### Choosing the strain along [0001] under uniaxial stress that gives Si2Ge3Sn (P3m1) a target uniaxial stress

We want the strain along [0001] under uniaxial stress that brings the uniaxial stress of Si2Ge3Sn (P3m1) to 1.197 GPa, with a tolerance of 0.100 GPa. To find it, we run calculations with r2SCAN in the unnamed plane-wave code at several settings. The available settings are limited to -1, -0.5, +0.5 and +1 %.

At +1 %, the first calculation gives 1.496 GPa.

So far the result is too high. Here it helps that more stretching needs more tensile stress. Following that, we move to +0.5 %, which gives 0.752 GPa.

No setting meets the target. The neighbouring settings +0.5 % and +1 % give results on either side of 1.197 GPa, yet both miss the tolerance. Of the two, +1 % comes closest with 1.496 GPa. Drawing a straight line between them, we would expect the target at about +0.80 %.